To find a crystal among 15 crystals that contain aluminium whose effective electron mass is 0.254 mₑ, within 0.020 mₑ, we run AM05 calculations in VASP for one candidate at a time. Before these calculations, all structures were relaxed with PBE. For each candidate the band gap is already known from earlier calculations. These values are collected below.

```
candidate             band gap (eV)
LuYAl2O6 (P4/mmm)             2.897
La2YAl3O9 (Cmmm)              3.166
Y3ScAl6In2N12 (P31m)          1.832
Sc5AlN6 (P31m)                0.669
AlIn4P5 (Imm2)                0.859
Al4GaAs5 (Imm2)               1.355
AlB5P6 (Cm)                   0.887
Al2Ga2InAs5 (Cm)              0.531
LuYAl2O6 (Imm2)               4.455
AlIn2N3 (P3m1)                0.338
AlGa2As3 (Cm)                 0.482
Li4AlGa2InO8 (C2)             2.839
LuYAl2O6 (P-3m1)              3.451
Y3Sc2Al6InN12 (P31m)          2.010
AlGa2B2P5 (R3m)               0.669
```

Earlier results for crystals that contain aluminium show that those with a larger band gap mostly have a larger effective electron mass. This guides the choice of the next candidate.

The search opens with La2YAl3O9, whose effective electron mass is 0.528 mₑ. Being above the target, this points to a smaller band gap, so we try Al4GaAs5 at 1.355 eV. It yields 0.089 mₑ. A linear estimate from the last two results suggests a band gap near 2.036 eV. The closest remaining candidate is Y3Sc2Al6InN12, at 2.010 eV, which yields 0.278 mₑ. Joining the two most recent results by a straight line, the target should lie at a band gap of roughly 1.927 eV. We therefore try Y3ScAl6In2N12 (1.832 eV) and obtain 0.261 mₑ. That settles the search: this crystal is the one that was looked for.